For ZrHf2Se6 (P-3m1), the biaxial strain in the (0001) plane is varied until the mean nearest-neighbour distance comes to 2.679 Å within 0.001 Å, with each run calculated by PBE+D3(BJ) in VASP 6.6.1. The available settings are -0.8, 0, +0.8 and +1.6 %, and runs at settings in between are not possible.

The search begins at 0 %, which gives 2.673 Å. The value so far is too low. Because stretching a crystal usually moves its atoms apart, the next run uses +1.6 %, which gives 2.685 Å. Using a straight line through the two latest results gives about +0.80 %, and the run at +0.8 %, the nearest setting, gives 2.679 Å. Being within the tolerance, this result concludes the search.